At which pressure does the mean nearest-neighbour distance of CdPbTeS (P4/mmm) equal 2.9121 Å, within 0.0010 Å? The question is answered by PBE calculations in GPAW 26.7.0. Calculations can be carried out only at the following settings: 0, 0.5, 1 and 2 GPa.

The initial run is made at 0 GPa and gives 2.9272 Å. At this stage the result was too high. It is known that pressure usually brings the atoms closer together. Accordingly, the search moved to 1 GPa, where the calculated value was 2.9119 Å. This satisfies the tolerance. In total the search comprised two runs. Interpolation between the runs places exactly 2.9121 Å at about 0.987 GPa.